For CrCdSe2 (R3m), we look for the strain along [11-20] under uniaxial stress that gives a uniaxial stress of 0.498 GPa within 0.050 GPa. The uniaxial stress is calculated with PBEsol, using VASP. The available settings are -2, -1, +1 and +2 %. Values between them cannot be run.

The first setting tried is -1 %, which gives -0.269 GPa. The next run uses +1 % and gives 0.264 GPa. This choice follows from two facts: the value so far is too low, and more stretching needs more tensile stress. A linear estimate from the last two runs puts the target near +1.9 %. We use the closest available setting, +2 %. It gives 0.531 GPa. This lies within the tolerance around the target, and the search is complete after three runs.